### Screening crystals that contain chlorine for a target maximum zone-centre phonon frequency without LO shift

Objective: one of 13 crystals that contain chlorine with a maximum zone-centre phonon frequency without LO shift of 1293 cm⁻¹, to within 30 cm⁻¹. Method: PBE in VASP 6.6.1, one candidate per run. The volume per atom of the candidates, known from previous calculations, is listed below.

| candidate | structure | volume per atom (Å³) |
|---|---|---|
| CsClO4 | F-43m | 22.0 |
| NaAgCl2 | R-3m | 22.6 |
| YH2Cl | P6/mmm | 16.9 |
| Li6S2ICl | P4/mmm | 20.3 |
| Cs2SnCl6 | Fm-3m | 34.4 |
| NaAg3Cl4 | P-43m | 28.3 |
| LaBe2N2Cl | P-6m2 | 12.9 |
| CsRbHfCl6 | F-43m | 32.9 |
| ZnSnCl6 | R-3 | 24.5 |
| Cs2CdHgCl6 | Fm-3m | 30.9 |
| SrCaNCl | R3m | 21.4 |
| LiAgCl2 | Pmn2_1 | 24.1 |
| LiCuBrCl | R3m | 22.4 |

The selection is guided by earlier results for crystals that contain chlorine: in these, the maximum zone-centre phonon frequency without LO shift mostly falls as the volume per atom rises.

For CsClO4, the first candidate, the calculated maximum zone-centre phonon frequency without LO shift is 1013 cm⁻¹. The value falls short of the target. YH2Cl, whose volume per atom is smaller at 16.9 Å³, is calculated next. It gives 1292 cm⁻¹. The crystal therefore matches the target of 1293 cm⁻¹ within tolerance, after two runs.